Finding the pressure that gives Ga2PN (R3m) a chosen change in volume per atom

For Ga2PN (R3m), we want the pressure that gives a change in volume per atom of -2.64 % within 0.30 %. Calculations with PBE in VASP settle this. Only the settings 3, 6, 9 and 12 GPa are available for runs.

Starting at 6 GPa, we get -5.22 %.

This is too low, and one run does not tell us which way to go. A second run at 3 GPa gives -2.80 %. This is within the tolerance, so the search ends here.